Matching a target minimum direct gap within a set of crystals of space group P-3m1 that contain antimony

Among 8 crystals of space group P-3m1 that contain antimony, we look for a minimum direct gap of 0.40 eV. A deviation of up to 0.06 eV is accepted. Candidates are calculated one by one with r2SCAN, using GPAW.

Each candidate's volume per atom has been calculated before. The values are listed below.

| candidate | volume per atom (Å³) |
|---|---|
| Mg3Sb2 | 26.122 |
| SrCd2Sb2 | 30.667 |
| MgSb2C2 | 17.896 |
| CaCd2Sb2 | 28.843 |
| Sb2O3 | 14.081 |
| Ag3Bi2SbS6 | 21.919 |
| CaZn2Sb2 | 25.431 |
| Ag3Bi2SbSe6 | 24.485 |

Earlier results for crystals of space group P-3m1 that contain antimony give a useful rule. A larger volume per atom mostly comes with a smaller minimum direct gap. So the volume per atom guides the choice. First candidate: CaCd2Sb2. Result: 0.60 eV. This is too high. So the next crystal should have a larger volume per atom. We take SrCd2Sb2, with volume per atom 30.667 Å³. It gives 0.39 eV. That matches the target. The search stops here.